For Zn2GeSnO6 (R3), I searched for the strain along [0001] under uniaxial stress that gives a band gap of 1.497 eV, within 0.010 eV. The runs used PBEsol+D3(BJ) in SIESTA. Before these calculations, the structures were relaxed with PBEsol. I can only run it at -1.5, 0, +1.5 and +3 %.

Starting at 0 %, I got 1.415 eV. The value is below the target. With a single run the direction is unclear, so I tried -1.5 %. That gives 1.501 eV. This hits the target: -1.5 % gives 1.501 eV.